**Search over thickness of a hydrogen-capped film with (001) faces for a target band gap in Ge (diamond)**

The task was to find the thickness of a hydrogen-capped film with (001) faces at which the band gap of Ge (diamond) reached 0.67 eV, within 0.07 eV. This was determined with PBEsol calculations in Quantum ESPRESSO 7.5. Runs were possible only at 4.3, 8.5, 12.8 and 17.1 Å.

At 12.8 Å, the initial run yielded 0.87 eV.

Too high. A further run at 17.1 Å was made to establish the direction and returned 0.64 eV. This was within the tolerance, and the search ended after two runs.